You vary the pressure for NiPtSi (half-Heusler) until its density comes to 11.372 g/cm³ within 0.020 g/cm³. The calculations run in Quantum ESPRESSO with LDA. You can run the calculation only at 0, 2.5, 5 and 10 GPa.

You start at 10 GPa and obtain 11.735 g/cm³.

The current value is too high. From physics we know that pressure raises the density, so 5 GPa is the sensible next choice. It yields 11.496 g/cm³.

From a linear estimate, the target lies at about 2.4 GPa. You run the nearest setting, 2.5 GPa, which gives 11.369 g/cm³.

The value is within the tolerance, and the search ends after three runs.